Which share of Cs replaced by Rb gives CsSnI3 (cubic perovskite) a lattice parameter a of 6.2648 Å? The tolerance is 0.0010 Å. Runs with PBE in GPAW 26.7.0 settle this. Only the settings 0, 33.3, 66.7 and 100 % are available for runs.

Starting at 33.3 % gives a value of 6.2733 Å. The value is too high. One run gives no direction. The second run, at 66.7 %, yields 6.2645 Å. The result matches the target of 6.2648 Å within the tolerance. The search stops after two runs. The exact target of 6.2648 Å corresponds to roughly 65.6 %. This follows from interpolation between the runs.